I used r2SCAN in the unnamed plane-wave code to find which of 12 crystals of space group R3 reaches a formation energy of -0.826 eV/atom. The tolerance was 0.100 eV/atom, and each run covered one candidate. Here is the mean nearest-neighbour distance of each candidate, taken from earlier calculations.

| candidate | mean nearest-neighbour distance (Å) |
|---|---|
| Pt4Bi3Sb5 | 2.716 |
| SrCaTi2O6 | 1.981 |
| MgTiGeSnO6 | 1.982 |
| LiTiSnBiO6 | 2.019 |
| Al7As6P | 2.429 |
| CaMgSn2O6 | 2.072 |
| Mg2GeSnS6 | 2.454 |
| LiNb2HO6 | 1.739 |
| Si11Sn | 2.370 |
| La2MnCdO6 | 2.042 |
| Ge3Sn3P8 | 2.395 |
| SnSb2O6 | 2.028 |

Among crystals of space group R3, a larger mean nearest-neighbour distance mostly goes with a higher formation energy. That is what earlier results show. It guided my choice here. LiNb2HO6 came first. Its formation energy is -2.365 eV/atom. The result is below the target. I moved to a crystal with a larger mean nearest-neighbour distance, CaMgSn2O6 with 2.072 Å. It comes out at -2.384 eV/atom. The rule of thumb doesn't hold for CaMgSn2O6. Its result moved away from the target, so mean nearest-neighbour distance is not the whole story. As the result lay below the target, Mg2GeSnS6 was taken next for its larger mean nearest-neighbour distance of 2.454 Å, and it gave -0.849 eV/atom. So this is the crystal that meets -0.826 eV/atom.